## A search among crystals of two elements for a target elastic constant C12

Calculations with r2SCAN in GPAW are used to find, among 16 crystals of two elements, a crystal with an elastic constant C12 of 24.0 GPa, within 4.0 GPa. The candidates are treated one at a time. Earlier calculations provide the mean nearest-neighbour distance for every candidate. These values are collected below.

| candidate | structure | mean nearest-neighbour distance (Å) |
|---|---|---|
| CaIn3 | Cu3Au type | 3.31 |
| Li3Pb | Fm-3m | 2.89 |
| HfAl2 | cubic Laves | 2.78 |
| MgAu | CsCl type | 2.84 |
| CoGe2 | fluorite | 2.43 |
| CuBr | rock salt | 2.68 |
| LiCd | Fd-3m | 2.89 |
| HgS | rock salt | 2.77 |
| HfC | rock salt | 2.32 |
| Si3Ge | P3m1 | 2.37 |
| NaI | rock salt | 3.23 |
| SiGe7 | P-43m | 2.43 |
| SnC7 | P-43m | 1.71 |
| GaSb | zinc blende | 2.65 |
| ZnTe | rock salt | 2.86 |
| NbGe2 | P6_222 | 2.67 |

Among crystals of two elements, a larger mean nearest-neighbour distance has generally been found to accompany a lower elastic constant C12 in earlier results. The selection of candidates is guided accordingly. The search begins with Si3Ge, for which the calculation gives 49.3 GPa. Since the result exceeds the target, the next candidate is chosen with a larger mean nearest-neighbour distance. This is GaSb, with a mean nearest-neighbour distance of 2.65 Å, and its calculation yields 37.8 GPa. To lower the result, a candidate with a larger mean nearest-neighbour distance is selected, namely HgS (2.77 Å). It yields 71.0 GPa. The value obtained for HgS moved in the wrong direction, indicating that the mean nearest-neighbour distance is not all that governs the result. To lower the result, a candidate with a larger mean nearest-neighbour distance is selected, namely NaI (3.23 Å). It yields 7.8 GPa. This value is too low, so a crystal with a smaller mean nearest-neighbour distance is considered next: Li3Pb, whose mean nearest-neighbour distance is 2.89 Å. It gives 22.4 GPa. The result matches the target of 24.0 GPa within the tolerance, so this crystal is identified as the one sought.